This section records a search among 16 films with (0001) faces for one with an ionisation energy of 6.506 eV, with a tolerance of 0.200 eV. Candidates are calculated one after another with r2SCAN using VASP.

The table below gives the band gap of each candidate, taken from earlier calculations.

| candidate | crystal structure | film | band gap (eV) |
|---|---|---|---|
| ScInO3(0001) | R-3 | 9.6 Å | 3.5 |
| LuOF(0001) | R-3m | 18.6 Å | 5.1 |
| SiO2(0001) | P3_221 | 9.1 Å | 4.4 |
| Si3N4(0001) | P6_3/m | 4.4 Å | 1.7 |
| GeO2(0001) | P3_221 | 7.6 Å | 3.4 |
| TiZnO3(0001) | R-3 | 4.6 Å | 3.3 |
| SiSn(0001) | P-6m2 | 20.9 Å, H-capped | 0.5 |
| Si2Ge2F(0001) | – | 13 Å, H-capped, F at the surface | 0.8 |
| LaCl3(0001) | P6_3/m | 6.6 Å | 4.0 |
| MgCuO3(0001) | R-3 | 9.1 Å | 0.5 |
| Sc2O3(0001) | P-3m1 | 5.5 Å | 4.5 |
| BeF2(0001) | P3_121 | 10.4 Å | 8.0 |
| Sn(0001) | P6_3/mmc | 7.5 Å, H-capped | 0.5 |
| GaP(0001) | R-3m | 6.4 Å | 2.1 |
| Y2O3(0001) | P-3m1 | 5.8 Å | 4.5 |
| Si3As3N(0001) | P6_3/m | 5.7 Å | 1.2 |

For films with (0001) faces, previous results indicate that the band gap and the ionisation energy tend to rise together, a larger band gap mostly accompanying a higher ionisation energy. The next candidate is chosen with this in mind. The search starts with TiZnO3(0001), which gives 6.181 eV. Since the result falls short of the target, ScInO3(0001) is chosen next for its larger band gap of 3.5 eV. Its value is 6.536 eV. This crystal matches the target within the tolerance and is the one sought.